Among 12 crystals that contain tin, we looked for an estimated Vickers hardness of 6.9 GPa, within 0.4 GPa. The estimated Vickers hardness was computed with PBE in VASP 6.6.1 for one candidate at a time.

Earlier calculations provide the mean nearest-neighbour distance for all candidates. The table lists them.

```
candidate          mean nearest-neighbour distance (Å)
Si3Ge2Sn (Imm2)                                  2.462
Si2Ge3Sn (Pmn2_1)                                2.444
SnC3 (P-4m2)                                     1.811
SiSn (P-3m1)                                     2.572
SnC (zinc blende)                                2.203
SiSn (wurtzite)                                  2.623
Si4Ge3Sn (P-43m)                                 2.462
Ge7Sn (P-43m)                                    2.533
Si7Sn (I-42m)                                    2.396
SiSn3C4 (P-43m)                                  2.034
Si6GeSn (P-42m)                                  2.422
Si2Ge3SnN8 (Pm)                                  1.810
```

For crystals that contain tin, earlier results show that the estimated Vickers hardness is mostly lower where the mean nearest-neighbour distance is larger. The search made use of this.

1. The first calculation, for SiSn (wurtzite), gives 5.6 GPa.
2. The value is too low. The next candidate, Ge7Sn, has a smaller mean nearest-neighbour distance of 2.533 Å and gives 5.9 GPa.
3. A straight line through the last two results points to a mean nearest-neighbour distance near 2.233 Å. The nearest candidate left is SnC (2.203 Å), and it gives 12.8 GPa.
4. The value is too high. The next candidate, Si3Ge2Sn, has a larger mean nearest-neighbour distance of 2.462 Å and gives 7.0 GPa.

This crystal meets the target of 6.9 GPa, and the search ends.